# Among crystals that contain silver, a crystal with the wanted Fermi velocity

Which of 14 crystals that contain silver has a Fermi velocity of 10.4 ×10⁵ m/s, within 0.3 ×10⁵ m/s? The Fermi velocity is calculated with PBEsol in VASP 6.6.1, one candidate at a time.

Earlier calculations provide the mean nearest-neighbour distance for every candidate, as listed in the table.

```
candidate             mean nearest-neighbour distance (Å)
Ag2Pb (antifluorite)                                2.845
Cu2AgPt (R-3m)                                      2.647
Co2CuAg (R3m)                                       2.466
ZnAgN (half-Heusler)                                2.337
Co2NiAg (Pmm2)                                      2.470
TiCuAg (P3m1)                                       2.681
CuAgPt2 (P4/mmm)                                    2.716
InAgPt2 (P4/mmm)                                    2.824
Ag3Au (R-3m)                                        2.858
VNiAg (Imm2)                                        2.553
CuAgPdBi (P3m1)                                     2.695
InAgSi (I4mm)                                       2.837
CoCuAgBi (P3m1)                                     2.591
TiGaAgRu (I-4m2)                                    2.656
```

In earlier results for crystals that contain silver, a higher Fermi velocity is mostly found together with a larger mean nearest-neighbour distance. This helps in picking the next candidate. TiCuAg is calculated first. Its Fermi velocity is 3.4 ×10⁵ m/s. This is too low, so a crystal with a larger mean nearest-neighbour distance is next: Ag3Au, whose mean nearest-neighbour distance is 2.858 Å. It gives 13.3 ×10⁵ m/s. A straight line through the last two results puts the target at a mean nearest-neighbour distance of about 2.806 Å. Of the candidates left, InAgPt2 comes nearest (2.824 Å), and it gives 5.9 ×10⁵ m/s. The last two results, joined by a straight line, point to a mean nearest-neighbour distance of about 2.845 Å. Running Ag2Pb (2.845 Å), the nearest remaining, gives 10.4 ×10⁵ m/s. This matches the target of 10.4 ×10⁵ m/s, so the search stops with this crystal.